This search looked for a crystal among 9 crystals that contain rhenium whose density of states near the Fermi level was 0.91 states/eV per atom to within 0.02 states/eV per atom. Each candidate was calculated separately with LDA in FLEUR MaX-R8.1. Structural relaxation had been done earlier with rVV10, and those structures were used as input. Values of mean atomic mass, available in advance for all candidates, are listed here.

```
candidate,structure,mean atomic mass (u)
ReSnSe2S2,P-3m1,87.83
CrReS4,P-6m2,61.07
RePBr,P-6m2,99.03
ReSnS4,P-6m2,72.19
ReSbBr,P-6m2,129.29
TaReTeSe3,P3m1,121.95
Re2TeS3,P3m1,99.37
ReMoS4,P-6m2,68.40
ReTeSe,P-3m1,130.93
```

In earlier results for crystals that contain rhenium, a higher density of states near the Fermi level was mostly found where the mean atomic mass was higher. This trend guided the search.

ReSbBr was calculated first and gave 1.10 states/eV per atom.

Being too high, the value called for a crystal with a lower mean atomic mass. RePBr, at 99.03 u, was chosen and gave 0.90 states/eV per atom.

The tolerance was met with this crystal, and the search ended.